For Co (fcc), the strain along [001] under uniaxial stress is sought at which its Fermi velocity comes to 5.36 ×10⁵ m/s, within 0.01 ×10⁵ m/s, by means of r2SCAN calculations performed with Quantum ESPRESSO 7.5. The geometries were not relaxed anew here, but taken from an earlier relaxation with PBEsol. Calculations are available only at -3, -2, -1 and 0 %, so the answer can be given only in terms of these settings.

The first run, at 0 %, gives 5.39 ×10⁵ m/s.

With the first run at one end of the range producing a value that was too high, only settings lying on one side were left to examine. Of these, -1 % came next, and the result was 5.36 ×10⁵ m/s.

With this value inside the tolerance, the search is complete, having taken two runs in total.